Goal: find the pressure that gives ZnSnS2 (P-6m2) a lattice parameter c of 16.4098 Å, to within 0.0400 Å. Method: rev-vdW-DF2 in VASP 6.6.1. Only 0, 0.5, 1 and 1.5 GPa can be used as settings.

Starting at 0.5 GPa gives 16.8382 Å. The current result is too high. We know that pressure usually shortens the lattice parameters. So we move to 1 GPa. The result there is 16.5932 Å.

A straight line through the last two runs reaches the target at about 1.37 GPa. The nearest available setting is 1.5 GPa. It gives 16.4124 Å. That is close enough to 16.4098 Å. We stop here.

Table of runs, in the order made:

| pressure (GPa) | c (Å) |
|---|---|
| 0.5 | 16.8382 |
| 1 | 16.5932 |
| 1.5 | 16.4124 |